**Strain along [100] under uniaxial stress as a control on the maximum atomic spin moment of MnFeCo2 (P2/m)**

We ask at which strain along [100] under uniaxial stress the maximum atomic spin moment of MnFeCo2 (P2/m) reaches 2.594 μB, within 0.008 μB, and answer with PBE calculations in Quantum ESPRESSO. Runs are available at 0, +1, +2 and +3 % and at no other setting.

Our first run uses 0 % and returns 2.580 μB.

The opening run at the edge of the range returns a value below the target. That leaves settings on one side only, and +1 % comes next, with a result of 2.619 μB.

Settings 0 % and +1 % are neighbours, and their results enclose the target of 2.594 μB. Neither result lies within the tolerance, so the search stops without a match. The nearest result belongs to 0 % (2.580 μB), and a straight line between the two reaches 2.594 μB at roughly +0.4 %.